The aim here is to find the biaxial strain in the (001) plane at which CaF2 (fluorite) has a static permittivity of 8.4, give or take 0.1. Each run uses PBE in Quantum ESPRESSO 7.5. The available settings are limited to -1, 0, +1 and +2 %.

Run one is at 0 % and comes out at 8.9. That is above the target, and a single run does not show which way to move, so a second run is made at +2 %. It gives 9.9.

A straight line through the last two runs reaches the target at about -1.0 %. The nearest available setting is -1 %, which gives 8.4. That is within tolerance of the target, so the search stops here after three runs.